### Which of the crystals that contain manganese has the wanted shear modulus

The question here is which of 13 crystals that contain manganese has a shear modulus of 51.3 GPa, within 3.0 GPa. The shear modulus is calculated with MACE-MPA-0 in MACE, one candidate at a time. We already have the volume per atom of every candidate from earlier calculations. These values are:

| candidate | structure | volume per atom (Å³) |
|---|---|---|
| Mn2ZnNi3 | P4/mmm | 12.4 |
| MnFeNi5Pt | Immm | 12.0 |
| MnFeSi4 | I422 | 12.5 |
| NbMnB4 | Pmmm | 8.7 |
| Mn4CoP | P4/mcc | 11.1 |
| Mn3Ga4 | Immm | 14.4 |
| MnCoNi2B2 | Fmm2 | 8.8 |
| V2MnCdO7 | C2 | 14.2 |
| MnAl2Ni3 | I4/mmm | 12.2 |
| MnFe7Ni5Pt | P4mm | 11.8 |
| Mn6AlAuC2 | P4/mmm | 11.9 |
| MnCoPd | P3m1 | 13.5 |
| CaMn2Se4 | spinel | 25.2 |

For crystals that contain manganese, earlier results suggest that a larger volume per atom usually comes with a lower shear modulus, and the search follows this.

We start with MnFeNi5Pt. Its shear modulus is 98.0 GPa.

The value is too high, which points to a larger volume per atom. The next choice, Mn3Ga4 at 14.4 Å³, yields 39.7 GPa.

A straight line through the two latest results meets the target at a volume per atom of about 13.9 Å³, so the next candidate is V2MnCdO7, at 14.2 Å³. It yields 27.6 GPa.

This did not go as the rule of thumb suggested: V2MnCdO7 is further from the target. The volume per atom is only part of the picture, so we continue. Since the value falls short of the target, MnAl2Ni3 was taken next because of its smaller volume per atom of 12.2 Å³. The result is 53.1 GPa.

That is within tolerance: MnAl2Ni3 gives 53.1 GPa. The search is finished after four runs.